Find the share of In replaced by Ga that brings the Young's modulus of InN (wurtzite) to 161.1 GPa within 4.0 GPa. Calculations use r2SCAN in VASP. Calculations can only be run at the following settings: 0, 25, 50, 75 and 100 %.

Starting at 75 %, the calculation gives 235.1 GPa. Too high, but the direction cannot be judged from one point. A second run at 25 % gives 170.6 GPa. The last step went the right way but not far enough, so we go on to 0 %. It gives 150.1 GPa. Between the neighbouring settings 0 % and 25 % the result passes 161.1 GPa, but neither comes within the tolerance. The best available is 25 %, giving 170.6 GPa. Drawing a straight line between the two results, the target would be reached at about 13 %.